For Pt3IrMo4 (Pmm2), we look for the biaxial strain in the (001) plane that brings the mean nearest-neighbour distance to 2.69 Å, within 0.01 Å. Each run uses LDA in GPAW. The runs are limited to -2.25, -1.5, -0.75 and 0 %, and nothing in between.

We begin with -1.5 %, which gives 2.67 Å. Right now we are too low. Here the physics helps: stretching a crystal usually moves its atoms apart. That points us to 0 %, which gives 2.71 Å.

We take a linear estimate through the last two runs: about -0.75 %. The nearest available setting, -0.75 %, gives 2.69 Å. That is within the tolerance, so we stop here after three runs.